# Films with (010) faces: locating a crystal with a prescribed work function

We searched 12 films with (010) faces for a crystal whose work function equals 4.77 eV to within 0.04 eV, calculating one candidate at a time with PBE in VASP 6.6.1. Previously calculated values of the mean nearest-neighbour distance for the candidates are summarised below.

```
candidate	crystal structure	film	mean nearest-neighbour distance (Å)
GaIn2Sb2P(010)	Imm2	13.3 Å	2.61
FeCo(010)	Cmmm	10.1 Å	2.42
HfTiSi2(010)	Pmc2_1	10.3 Å	2.52
InAlSb2(010)	Cm	5.7 Å	2.91
Li2Au3Sn(010)	C2/m	8.4 Å	2.76
Co2Rh(010)	Immm	7.2 Å	2.48
WMo2(010)	Fmmm	9.0 Å	2.68
TiNbAl6(010)	C2/m	5.8 Å	2.70
CoAs(010)	Pnma	3.5 Å	2.33
Cu2AgSn(010)	P2_1/m	8.9 Å	2.67
BaSrMg2(010)	Cm	6.1 Å	3.31
Nb2CoW2Mo(010)	–	9 Å, Co at the surface	2.65
```

The choice was guided by earlier results for films with (010) faces, in which a larger mean nearest-neighbour distance mostly went with a smaller work function.

For Nb2CoW2Mo(010), the first crystal calculated, the result was 4.26 eV. The value was below the target. A crystal with a smaller mean nearest-neighbour distance, Co2Rh(010) at 2.48 Å, was calculated next and yielded 4.61 eV. The straight line through the previous two results reached the target at a mean nearest-neighbour distance of about 2.40 Å. Among those left, FeCo(010) was nearest, at 2.42 Å, and its result was 4.87 eV. The search ended without a match. From the results obtained and the rule that guided the search, the mean nearest-neighbour distance of the wanted crystal was expected to lie between 2.42 Å and 2.48 Å, but none of the untried candidates fell in that range. The closest result was that of FeCo(010), at 4.87 eV.